At what strain along [010] under uniaxial stress does the mean nearest-neighbour distance of TiTaVSi6 (P2) reach 2.53 Å, within 0.01 Å? We answer this with calculations using r2SCAN in VASP 6.6.1. Only the following settings are available for runs: 0, +1, +2 and +3 %.

We begin at 0 % and obtain 2.51 Å. Because stretching a crystal usually moves its atoms apart, a result that is too low points toward +1 %. Running at +1 %, we obtain 2.53 Å. We have reached the target of 2.53 Å within the tolerance, which ends the search.